The Young's modulus of crystals that contain molybdenum: finding a match to a target

With PET-OMat-S in UPET 0.3.1, the Young's modulus of 12 crystals that contain molybdenum is calculated in turn to find one within 9.0 GPa of 284.0 GPa. Known values of volume per atom from earlier calculations:

| candidate | volume per atom (Å³) |
|---|---|
| Ta2NbMo3 (P4/mmm) | 16.87 |
| TaMo3N2 (C2/m) | 12.48 |
| Pt4RuMoSi6 (Pm) | 14.82 |
| FeNi2Mo2 (C2/m) | 12.76 |
| TaMo7 (P2/m) | 16.06 |
| W3MoSi7Ge (Amm2) | 13.86 |
| Ru3MoSi4 (P-6m2) | 13.77 |
| NbMo (CsCl type) | 16.93 |
| WMoN2 (Pmm2) | 10.26 |
| VCrMo4N6 (P3m1) | 9.57 |
| Mn5Mo3 (P4/mmm) | 13.05 |
| TiMoSi (P3m1) | 16.12 |

For crystals that contain molybdenum, earlier results link a larger volume per atom to lower values of Young's modulus in most cases, which guides the choice of candidate. The first candidate is Ru3MoSi4, with a Young's modulus of 253.6 GPa. The value is too low, so Mn5Mo3 is tried next for its smaller volume per atom of 13.05 Å³. It gives 158.0 GPa. The step to Mn5Mo3 went away from the target despite the rule of thumb. Since the volume per atom is not all that counts, the search goes on. To bring the value up I go to a smaller volume per atom: WMoN2 at 10.26 Å³ gives 355.1 GPa. This is more than the target, which points toward a larger volume per atom. TaMo3N2, with 12.48 Å³, gives 286.7 GPa. This crystal is the one looked for, found after four runs.